# Locating the biaxial strain in its plane at which MgAl2H8 (single layer) reaches the wanted minimum direct gap

Goal: find the biaxial strain in its plane at which the minimum direct gap of MgAl2H8 (single layer) reaches 5.482 eV, within 0.008 eV. We run r2SCAN calculations in GPAW. The only settings we can calculate are 0, +0.5, +1 and +1.5 %.

We begin with 0 %, which yields 5.506 eV. The first run sits at an end of the available settings and comes out too high. That leaves settings on one side only. Next is +1 %, which gives 5.412 eV. The runs at 0 % and +1 % enclose the target. At +0.5 %, between the two, we obtain 5.479 eV. The run at +0.5 % gives 5.479 eV, which meets the target of 5.482 eV. The search takes three runs.